# Which of the crystals that contain aluminium meets the formation energy target

Goal: find which of 11 crystals that contain aluminium has a formation energy of -0.4541 eV/atom, within 0.1000 eV/atom. The formation energy is calculated for one candidate at a time with PBEsol in Quantum ESPRESSO 7.5. Earlier calculations give the mean nearest-neighbour distance of every candidate:

```
candidate          mean nearest-neighbour distance (Å)
Al2GaInN4 (P-42m)                               1.9445
Sc3AlIn2N6 (Cm)                                 2.1660
Sc2AlGaO6 (P-6m2)                               1.9385
AlAu2 (P6_3/mmc)                                2.6598
AlB4Sb4N (R3m)                                  2.0865
Al7AsP6 (Cm)                                    2.3719
Sc3Al3GaBN8 (Pm)                                1.8449
Al7Sb3As4 (R3m)                                 2.5094
BaTiAl2O6 (I-42m)                               1.9804
AlGa2B3N6 (Cm)                                  1.6450
AlGa5As6 (P3m1)                                 2.4504
```

Among crystals that contain aluminium, a larger mean nearest-neighbour distance has mostly gone with a higher formation energy in earlier results, so that guides which candidate to try. The first candidate is Sc3AlIn2N6. Its formation energy comes out as -1.1440 eV/atom. Since the value is too low, AlGa5As6 is tried next for its larger mean nearest-neighbour distance of 2.4504 Å. It gives -0.3331 eV/atom. Linear estimate from the last two results: a mean nearest-neighbour distance of about 2.4080 Å. Next is Al7AsP6 (2.3719 Å), the closest left, with -0.5559 eV/atom. Al7AsP6 gave the closest result, -0.5559 eV/atom. By the rule guiding the search and the results so far, the wanted crystal needs its mean nearest-neighbour distance between 2.3719 Å and 2.4504 Å. No untried candidate is in that window, so the search stops after three runs.